### Ionisation energy as a criterion for choosing among films with (100) faces

The question considered here is which of 10 films with (100) faces has an ionisation energy of 4.063 eV, within 0.100 eV. The ionisation energy is calculated for one candidate at a time with r2SCAN in the unnamed code. Listed below is the mean nearest-neighbour distance of each candidate, as found in earlier calculations.

```
candidate       crystal structure    film  mean nearest-neighbour distance (Å)
Sc3GaN4(100)               I4/mmm  11.2 Å                                 2.16
LaAgSO(100)                P4/nmm  12.3 Å                                 2.45
AgSbS(100)                   Pnma   6.2 Å                                 2.44
HfSi4C5(100)                  I-4   7.1 Å                                 1.85
ZrTiO4(100)                Pmn2_1   3.9 Å                                 1.84
WSiO4(100)                   Cmmm  12.7 Å                                 1.81
Mg2InCuS4(100)              I-42m   5.6 Å                                 2.39
Sc3In2N5(100)                C2/m  18.4 Å                                 2.20
LaTaSi2O8(100)              I-4m2   3.4 Å                                 1.72
La5As4P(100)                 Immm   8.6 Å                                 2.92
```

The choice follows a trend seen in earlier results for films with (100) faces, in which a larger mean nearest-neighbour distance mostly goes with a lower ionisation energy.

WSiO4(100) is calculated first and gives 5.383 eV. This is too high, so a crystal with a larger mean nearest-neighbour distance is taken next: Sc3In2N5(100), whose mean nearest-neighbour distance is 2.20 Å. It gives 5.179 eV. Since the value is too high, LaAgSO(100) is calculated next, its mean nearest-neighbour distance (2.45 Å) being larger. The result is 4.093 eV. This value agrees with the target of 4.063 eV within the tolerance, so this crystal is the one sought.